### Matching a target density within crystals of four elements

We are looking for a crystal among 10 crystals of four elements with a density of 5.0 g/cm³, give or take 0.1 g/cm³. Each candidate is calculated in turn with rev-vdW-DF2 in VASP. We already have the mean atomic mass for each candidate, so we list it here:

```
candidate           mean atomic mass (u)
CuGe2SnTe5 (P3m1)                  107.3
W2Mo2TeSe7 (Pm)                    103.3
CuAgSi4N6 (P-6m2)                   30.6
Sc2GeTe2Se2 (R3m)                   82.2
Zr3Te2Se2S2 (C2/m)                  83.4
ReW2MoSe8 (Pmm2)                   106.8
TaSi5Ge3C3 (P3m1)                   47.9
Zr2Sn2Se7S (P3m1)                   83.7
Si4Ge2SnC3 (R3m)                    41.2
Zr2TeSeS2 (P2/m)                    75.5
```

The choice is guided by a trend seen in earlier results for crystals of four elements: the ones with a higher mean atomic mass mostly have a higher density.

The first candidate is Zr2Sn2Se7S, and its density comes out as 5.5 g/cm³.

That is too high, so we pick a crystal with a lower mean atomic mass next: Zr2TeSeS2, whose mean atomic mass is 75.5 u. It gives 5.0 g/cm³.

So this crystal matches within the tolerance, and the search stops here.